Target: a density of 3.0 g/cm³ within 0.1 g/cm³, among 9 crystals that contain boron. Each candidate is calculated in turn with PBEsol in the unnamed code.

Already known for all candidates is the mean atomic mass:

```json
[
  {"candidate": "Mn2B", "structure": "I4/mcm", "mean atomic mass (u)": 40},
  {"candidate": "BAs", "structure": "P6_422", "mean atomic mass (u)": 43},
  {"candidate": "FeB4", "structure": "Pnnm", "mean atomic mass (u)": 20},
  {"candidate": "BaTiB2O6", "structure": "R-3", "mean atomic mass (u)": 30},
  {"candidate": "BN", "structure": "Fmm2", "mean atomic mass (u)": 12},
  {"candidate": "MgB2", "structure": "I4/mmm", "mean atomic mass (u)": 15},
  {"candidate": "MgB2C2", "structure": "Pnnm", "mean atomic mass (u)": 14},
  {"candidate": "YB2C2", "structure": "P4_2/mmc", "mean atomic mass (u)": 27},
  {"candidate": "BP", "structure": "P6_422", "mean atomic mass (u)": 21}
]
```

In earlier results for crystals that contain boron, the density is mostly higher where the mean atomic mass is higher. Candidates are chosen accordingly.

1. For FeB4, the first candidate, the density is 4.7 g/cm³.
2. Too high, hence a lower mean atomic mass. BN, at 12 u, gives 2.1 g/cm³.
3. A straight line through the last two points calls for a mean atomic mass of about 15 u. MgB2, whose mean atomic mass is 15 u, comes nearest and gives 2.6 g/cm³.

Mean atomic mass of the wanted crystal, as inferred from the results and the search rule: between 15 u and 20 u. No untried candidate lies in this range, so the search stops here. The closest value, 2.6 g/cm³, belongs to MgB2.